### Protocol: the strain along [110] under uniaxial stress needed for a target mean nearest-neighbour distance of ScN (rock salt)

The question is at which strain along [110] under uniaxial stress the mean nearest-neighbour distance of ScN (rock salt) reaches 2.229 Å, within 0.001 Å. I answer it with PBEsol calculations in the unnamed code. My calculations are restricted to the settings 0, +0.8, +1.6 and +2.4 %, so I cannot evaluate any value in between.

Run 1 is at 0 %. It gives 2.233 Å. +0.8 % is my second choice: the first run sat at one end of the available settings and returned a value that was too high, so the remaining options all lie on one side. The run with +0.8 % gives 2.229 Å. With this the target is met, and I close the search after two runs.